At which pressure does CuBiH4 (Cmmm) reach a volume per atom of 9.93 Å³, within 0.04 Å³? LDA calculations in SIESTA 5.4.2 answer this. The search is restricted to the settings 0, 1, 2, 3 and 4 GPa.

A first run at 2 GPa yields 10.19 Å³. The current value is too high. As pressure lowers the volume per atom, 3 GPa is the setting to try next. It gives 10.05 Å³. The last two runs, joined by a straight line, point to about 3.9 GPa. At 4 GPa, the closest available, the result is 9.91 Å³. The result is close enough to 9.93 Å³, so the search is complete after three runs.